A uniaxial stress of 1.188 GPa, within 0.400 GPa, is targeted for AgAu (P4/mmm) by varying the strain along [100] under uniaxial stress. All runs were made in CP2K with PBE+D3(BJ). Only a fixed set of settings can be used for the runs, namely -3, -1.5, +1.5 and +3 %.

At −3 %, a value of −5.675 GPa is obtained.

The value so far is too low. Since more stretching needs more tensile stress, the next run uses +1.5 %, which gives 1.160 GPa.

This falls within the tolerance, so the search is complete after two runs.